**Finding the biaxial strain in the (0001) plane that gives InAgO2 (R-3m) a target density**

Which biaxial strain in the (0001) plane brings the density of InAgO2 (R-3m) to 7.070 g/cm³, within 0.010 g/cm³? The answer is sought with PET-MAD-S 1.6 in UPET 0.3.1. Calculations are available only at the following settings: -1, -0.5, 0, +0.5 and +1 %.

We start at −1 % and obtain 7.281 g/cm³. The value so far is too high. Since stretching a crystal usually lowers its density, the next run moves to −0.5 %, which gives 7.227 g/cm³. A straight line through the last two runs reaches the target at about +0.95 %. The nearest available setting is +1 %, which gives 7.072 g/cm³. That falls within the tolerance, which ends the search. It took three runs in total.